### Effect of strain along [0001] under uniaxial stress on the density of MgGeN2 (P3m1)

At which strain along [0001] under uniaxial stress does the density of MgGeN2 (P3m1) equal 4.111 g/cm³, within 0.005 g/cm³? The question is answered by MACE-MPA-0 calculations in MACE. The setting can take only the values -1.5, 0, +1.5 and +3 %, and no others are available for calculation.

At 0 %, the first run yields 4.150 g/cm³. At this stage the result was too high. It is known that stretching a crystal usually lowers its density. Accordingly, the search moved to +1.5 %, where the calculated value was 4.114 g/cm³. This result lies within the tolerance, and the search ended.